### Finding the pressure that gives SrCaSn2O6 (P4/mmm) a chosen band gap

Which pressure gives SrCaSn2O6 (P4/mmm) a band gap of 2.37 eV within 0.04 eV? Runs with PBEsol in VASP 6.6.1 answer this. Runs are possible only at 0, 4, 8 and 12 GPa.

At 4 GPa the value is 1.80 eV. Too low. One run does not show which way to go, so a second run at 12 GPa: 2.37 eV. The search is complete after two runs, as this result lies within tolerance.